Selection of a crystal from crystals that contain indium for a set band gap

The aim was to find which of 8 crystals that contain indium had a band gap of 1.447 eV, within 0.060 eV. The band gap was calculated with PBE in VASP for one candidate at a time. Values of the formation energy for each candidate were available from earlier calculations and are listed in the following table.

```json
[
  {"candidate": "Ga2InBiO6 (R3)", "formation energy (eV/atom)": -1.5323},
  {"candidate": "Ga2In3Sb3As2 (R3m)", "formation energy (eV/atom)": -0.1195},
  {"candidate": "In2Ag3Bi2 (C2/m)", "formation energy (eV/atom)": 0.0837},
  {"candidate": "GaIn4As2N3 (R3m)", "formation energy (eV/atom)": 0.1558},
  {"candidate": "CeIn2PbO6 (R32)", "formation energy (eV/atom)": -1.8635},
  {"candidate": "Al3In3Co2Cu2 (Pm)", "formation energy (eV/atom)": -0.1456},
  {"candidate": "Al3InP4 (Amm2)", "formation energy (eV/atom)": -0.5125},
  {"candidate": "Al2Ga2InP5 (Imm2)", "formation energy (eV/atom)": -0.4541}
]
```

In earlier results for crystals that contain indium, crystals whose formation energy was higher mostly had a smaller band gap. Candidates were chosen with this in mind.

Starting with GaIn4As2N3, the calculation gave 0.000 eV. Being too low, the result led to the choice of Ga2InBiO6, a crystal with a lower formation energy of -1.5323 eV/atom, which yielded 1.881 eV. The value lay above the target, so the search moved to a higher formation energy. For Al3InP4, with -0.5125 eV/atom, the calculation gave 1.429 eV. With this result the search was complete, as the crystal met the target.